For BN (wurtzite), we searched for the biaxial strain in the (0001) plane that brings the volume per atom to 6.052 Å³, allowing a deviation of 0.010 Å³, using PET-OMAD-S as implemented in UPET 0.3.1. Runs are available at -0.75, 0, +0.75 and +1.5 % and at no other settings.

Our first calculation was done at +0.75 %. It yields 5.959 Å³.

The value so far is too low. Since stretching a crystal usually gives it more volume, the next run moved to +1.5 %, which gave 6.045 Å³.

This is within the tolerance of the target value, so the search ends here after two runs.